Screening crystals that contain oxygen for a wanted mean nearest-neighbour distance

The question for this entry: which of 12 crystals that contain oxygen has a mean nearest-neighbour distance of 2.1045 Å, within 0.0200 Å? We calculate the mean nearest-neighbour distance with MACE-MPA-0 in MACE 0.3.16, one candidate at a time. The candidates and their known mean atomic mass are listed in the table below.

| candidate | mean atomic mass (u) |
|---|---|
| Lu2Si3O9 (P6_3/mcm) | 41.3 |
| BaSrLi8B4O12 (Cmmm) | 19.8 |
| Zr2GeSnO8 (I-42m) | 41.8 |
| Na2Hf2O5 (P4/mmm) | 53.7 |
| SrZnOsO4 (I4mm) | 58.2 |
| ScTaO4 (Cmc2_1) | 48.3 |
| HfGeO4 (P4/mmm) | 52.5 |
| LiBiTeO6 (Imma) | 48.8 |
| NbSiO4 (I4_1md) | 30.8 |
| LiAgO2 (R-3m) | 36.7 |
| Ba2Sn2SO5 (Pmmm) | 62.4 |
| InCuC2O6 (R-3) | 29.8 |

A useful guide for crystals that contain oxygen: in earlier results, a higher mean atomic mass mostly came with a larger mean nearest-neighbour distance. We choose candidates with this in mind. We start with Na2Hf2O5, which gives 2.1740 Å. That is too high, so next we take a crystal with a lower mean atomic mass: LiBiTeO6, whose mean atomic mass is 48.8 u. It gives 2.0405 Å. Drawing a straight line through the last two points, we expect the target near a mean atomic mass of 51.1 u. So we take HfGeO4 (52.5 u) and get 2.1337 Å. Closing this search with no result. The mean atomic mass we need lies between 48.8 u and 52.5 u, judging from the results and from the rule we used to choose candidates. There is no candidate left untried in that range. Our best result was 2.1337 Å, obtained for HfGeO4.